# Determination of the pressure that gives TaNb3VN5 (R3m) a specified lattice parameter a

The aim is to determine at which pressure the lattice parameter a of TaNb3VN5 (R3m) reaches 3.0753 Å, within 0.0020 Å. This is addressed with calculations at the PET-MAD-S 1.6 level in UPET. Calculations are available only at 0, 2, 4, 6 and 8 GPa.

The first run, at 0 GPa, gives 3.0855 Å. Pressure usually shortens the lattice parameters, as is known. As the value so far is too high, the search continues with 2 GPa, which produces 3.0761 Å. This is within the tolerance of the target, and the search ends here.